Looking for the right band gap among crystals of space group C2/c

Out of 11 crystals of space group C2/c, which one comes to a band gap of 2.744 eV, within 0.200 eV? We check the candidates one after another with PBE in CP2K. Before these calculations, the structures had been relaxed with r2SCAN. The table below gives the mean atomic mass, which is known for all candidates:

```
candidate  mean atomic mass (u)
MgSiO3                     20.1
Al2Si2O7                   20.2
Y3InN4                     54.7
NaMgAlSe3                  51.9
Al2SiO5                    20.3
Ta3NbN4                    86.5
Ta3WC4                     96.8
NaMgAlO3                   20.4
KSbS2                      56.2
NaMgAlS3                   28.4
Si2GeO6                    25.0
```

Among crystals of space group C2/c, a higher mean atomic mass has mostly gone together with a smaller band gap in earlier results. That helps decide which candidate to try.

The search begins with NaMgAlS3, giving 2.167 eV. That is too low, so the next pick has a lower mean atomic mass: NaMgAlO3, at 20.4 u. It gives 2.669 eV. That settles it: this crystal is the one we were after.